We want to find the pressure at which SiGeO4 (Cmmm) has a band gap of 3.046 eV, allowing 0.010 eV either way. Each run is a calculation with PBEsol in VASP. Runs are available at 0, 1.5, 3 and 6 GPa and at no other settings.

To begin, we try 3 GPa. The result is 3.190 eV. The value is above the target, but a single run does not show the direction. A second run at 6 GPa gives 3.336 eV. Drawing a straight line through the last two results, we expect the target near 0.0 GPa. We run at 0 GPa, the closest setting we can use, and get 3.040 eV. That is within the tolerance, and no further runs are needed.